# Setting the band gap of KNaNiF4 (I4mm) with the biaxial strain in the (001) plane: a worked example

We want the band gap of KNaNiF4 (I4mm) to equal 2.860 eV, within 0.020 eV. The setting we vary is the biaxial strain in the (001) plane. Each run is an LDA+U calculation in SIESTA 5.4.2. The structures used here were not relaxed with the same method. They were relaxed beforehand with PBEsol. Only the following settings can be chosen for a run: -2.4, -1.2, 0, +1.2 and +2.4 %.

Our starting point is +1.2 %. There the calculation gives 3.057 eV. The target is lower than this. With only one run, the direction is unknown. So we also calculate at -1.2 %, which yields 2.861 eV. The result is close enough to the target of 2.860 eV. We can stop the search now.